### Finding the right share of P replaced by Sb for a chosen mean nearest-neighbour distance in InP (zinc blende)

The goal is a mean nearest-neighbour distance of 2.645 Å for InP (zinc blende), give or take 0.010 Å. The question is what share of P replaced by Sb gets there. We use PET-OMAD-S calculations in UPET 0.3.1 to find out. Runs were possible at a fixed set of settings only. These were 0, 25, 50, 75 and 100 %.

The first run is at 0 %. It gives 2.546 Å. With 25 %, the value is 2.595 Å. This setting comes next because the first run, at one end of the range, gave a value that was too low. Only one side was left to try.

A straight line through the last two runs hits the target at about 51 %. The nearest available setting is 50 %. It gives 2.638 Å. The target is reached, and the search ends after three runs.